# Looking through crystals that contain boron for the right maximum zone-centre phonon frequency without LO shift

We had 13 crystals that contain boron and wanted one with a maximum zone-centre phonon frequency without LO shift of 827.59 cm⁻¹, give or take 20.00 cm⁻¹. Each candidate took its own HSE06 calculation in VASP 6.6.1, one after the other. From earlier calculations we already had the volume per atom of each candidate, listed below.

```
candidate          volume per atom (Å³)
B2SbP (P-4m2)                    14.473
InBN2 (R3m)                      10.436
CuBSe2 (I-42d)                   16.956
BAs (zinc blende)                13.568
GaBAsP (R3m)                     16.866
Mg3BN3 (P4/mmm)                  10.624
BP (zinc blende)                 11.533
B2PN (P-4m2)                      8.582
BP (wurtzite)                    11.535
B2AsP (P-4m2)                    12.514
GaBN2 (R3m)                       8.541
ScBN2 (R3m)                       9.966
BN (zinc blende)                  5.821
```

We relied on a trend from earlier results for crystals that contain boron: a larger volume per atom mostly came with a lower maximum zone-centre phonon frequency without LO shift.

We started with ScBN2, which gave 1027.23 cm⁻¹.

With the result above the target, we chose B2AsP, which had a larger volume per atom at 12.514 Å³, and got 786.15 cm⁻¹.

We drew a straight line through the last two points, which hit the target at a volume per atom of about 12.076 Å³. The closest remaining candidate was BP (wurtzite) (11.535 Å³), and it came out at 839.48 cm⁻¹.

So this was the crystal we had been looking for.